The task is to find the share of P replaced by As at which B2PN (Cm) has a lattice parameter a of 15.318 Å, within 0.020 Å. Calculations with PBEsol, run in VASP 6.6.1, provide the answer. The available runs cover 0, 33.3, 66.7 and 100 % and nothing in between.

A first run at 100 % returns 15.519 Å. An extreme setting was tried first, and the result was too high. The settings on the far side of it do not exist, so the search turns to 66.7 %. This run gives 15.326 Å. The value meets the target of 15.318 Å within the tolerance. The search is complete after two runs.